### The biaxial strain in the (10-10) plane at which ScAlIn2O6 (R3) reaches a target mean nearest-neighbour distance

The aim is to find the biaxial strain in the (10-10) plane that brings the mean nearest-neighbour distance of ScAlIn2O6 (R3) to 1.9999 Å within 0.0010 Å. We calculate this with PBEsol in VASP 6.6.1. We compute this quantity only at -1.2, 0, +1.2 and +2.4 %.

At 0 %, the calculation yields 1.9851 Å.

With the current value too low, we turn to +1.2 %, because stretching a crystal usually moves its atoms apart. This run yields 1.9922 Å.

A linear estimate from the last two runs puts the target near +2.5 %, so we run at +2.4 %, the closest available setting, and obtain 1.9997 Å.

The result meets the tolerance, and no further runs are needed.

For reference, the table below gives each run in chronological order.

| strain (%) | mean nearest-neighbour distance (Å) |
|---|---|
| 0 | 1.9851 |
| 1.2 | 1.9922 |
| 2.4 | 1.9997 |